### Selection of crystals that contain aluminium by shear modulus

Starting from 10 crystals that contain aluminium, candidates were calculated one by one with MACE-MPA-0+D3(BJ) in MACE to find one with a shear modulus of 114.47 GPa, within 3.00 GPa.

Values of the volume per atom were available from earlier calculations for all candidates. They are collected in the table below.

| candidate | volume per atom (Å³) |
|---|---|
| Al6Sb2As3P (Cm) | 23.9 |
| AlIn3Bi4 (P3m1) | 36.3 |
| AlBN2 (P3m1) | 8.1 |
| Al5Sb2As3 (R3m) | 24.9 |
| AlGa3InN5 (P2/m) | 9.9 |
| Al2CdSnO6 (P-3m1) | 11.6 |
| GaAlN2 (Pmn2_1) | 10.9 |
| YAlS3 (R32) | 20.6 |
| Al2PN (P3m1) | 14.8 |
| Li2AlGaO4 (Pc) | 10.6 |

The choice of the next candidate was guided by earlier results for crystals that contain aluminium: in these, a larger volume per atom was mostly found together with a lower shear modulus.

The first candidate was AlIn3Bi4, with a shear modulus of 9.39 GPa. Being too low, this pointed to a crystal with a smaller volume per atom. The choice was Al2PN, with 14.8 Å³, and it gave 44.75 GPa. Since the value was too low, AlBN2 was calculated next, as its volume per atom of 8.1 Å³ was smaller. The result was 132.89 GPa. From the last two results, a straight line pointed to a volume per atom of about 9.5 Å³. The remaining crystal closest to this was AlGa3InN5, with 9.9 Å³. Its result was 116.35 GPa. AlGa3InN5 met the target with 116.35 GPa, after four runs.